Solution: choosing the biaxial strain in the plane normal to [001] that gives BaH2 (P-3m1) its wanted volume per atom

Using r2SCAN+rVV10 in the unnamed plane-wave code, runs at several settings of biaxial strain in the plane normal to [001] are made until the volume per atom of BaH2 (P-3m1) lies within 0.02 Å³ of 17.21 Å³. Results can be obtained for -2.23, -1.78, 0, +0.5, +0.61, +2.96 and +4.56 %, and for no other settings.

A first calculation at 0 % yields 16.90 Å³.

So far the result is too low, and stretching a crystal usually gives it more volume. This points to +0.5 % as the next setting. It gives 17.15 Å³.

Next comes +0.61 %, the available setting nearest to +0.62 %, where a straight line through the last two runs reaches the target. It gives 17.20 Å³.

That result is close enough to the target of 17.21 Å³, and the search stops after three runs.